This entry searches 12 crystals that contain oxygen for a band gap of 3.19 eV within 0.20 eV, calculating one candidate at a time by r2SCAN in VASP.

The following table collects the formation energies of the candidates, taken from earlier calculations.

```
candidate      structure  formation energy (eV/atom)
Hf2SiSnO8          I-4m2                      -3.041
Y3VO6              P-62m                      -3.394
LiZr2AlO6           Pmm2                      -3.098
Zn4Cd3O7            Imm2                      -1.429
VCdO3               Pnma                      -2.112
LiInO2            P4/mmm                      -1.587
In6O                R-3m                      -0.248
LaAgSO              P3m1                      -1.955
TiWO4             Pmn2_1                      -2.657
Ba4ZrHfTi2O12     I4/mmm                      -3.565
K8SiSn3O12            Pm                      -1.959
La4Zr3O12            R-3                      -3.816
```

Among crystals that contain oxygen, a higher formation energy has mostly gone with a smaller band gap in earlier results. I let this guide which candidate to try.

1. I start with LiInO2 and obtain 0.00 eV.
2. Since the result lies below the target, I choose a candidate with a lower formation energy. It is Y3VO6 (-3.394 eV/atom), and the result is 0.72 eV.
3. The value falls short of the target. Next comes La4Zr3O12, with a lower formation energy of -3.816 eV/atom, and it gives 4.50 eV.
4. A linear estimate from the last two results places the target near a formation energy of -3.670 eV/atom. The closest remaining candidate is Ba4ZrHfTi2O12 (-3.565 eV/atom). It gives 2.22 eV.

The search ends without a match. From the results so far and the rule that guided the search, the wanted crystal should have a formation energy between -3.816 eV/atom and -3.565 eV/atom, but none of the untried candidates falls in that range. The closest result was that of Ba4ZrHfTi2O12, at 2.22 eV.